# Finding the biaxial strain in the (0001) plane that gives Hf2TeSe2S (P3m1) a chosen density

Using VASP with PBE+D3(BJ), we search for the biaxial strain in the (0001) plane at which Hf2TeSe2S (P3m1) reaches a density of 7.351 g/cm³, within 0.030 g/cm³. Calculations are available only at the following settings: -2.4, -1.2, 0, +1.2 and +2.4 %.

The first run, at 0 %, gives 7.614 g/cm³.
The value so far is too high. Since stretching a crystal usually lowers its density, the next setting should lie on the side this indicates, so we try +2.4 %. It gives 7.353 g/cm³.
This is within the tolerance of the target, so the search ends here.